I ask at which share of Mg replaced by Zn the density of MgCN2 (R-3m) reaches 4.14 g/cm³, within 0.09 g/cm³, and answer this with PET-MAD-S 1.6 calculations in UPET. Only the settings 0, 33.3, 66.7 and 100 % could be computed, so the answer has to be chosen from among them.

At 0 %, the first calculation yields 2.45 g/cm³. My first result, obtained at one limit of the settings, was below the target. With only one direction left to explore, I ran 33.3 % next and obtained 3.01 g/cm³. The last step went in the right direction but not far enough, so I continue to 66.7 %. This gives 3.57 g/cm³. I continue in the same direction to 100 %, as the previous step was too short. It gives 4.15 g/cm³. This is close enough to 4.14 g/cm³ to meet the tolerance, and I stopped there. Between the runs, interpolation gives about 99.4 % as the setting for exactly 4.14 g/cm³.